### Progress on adjusting strain along [001] under uniaxial stress to bring the band gap of BaSrZr2O6 (Imm2) to a target value

For BaSrZr2O6 (Imm2), the task is to tune the strain along [001] under uniaxial stress until the band gap is 3.91 eV, within 0.01 eV. Each setting is calculated with r2SCAN in VASP. The available settings are -1.2, 0, +1.2 and +2.4 %, and any answer must come from this list.

Our first calculation was done at 0 %. It gives 4.01 eV. This is too high. A single run says nothing about which way the value moves, so we tried +2.4 % as well and got 3.91 eV. That meets the target of 3.91 eV within the tolerance, which ends the search after two runs.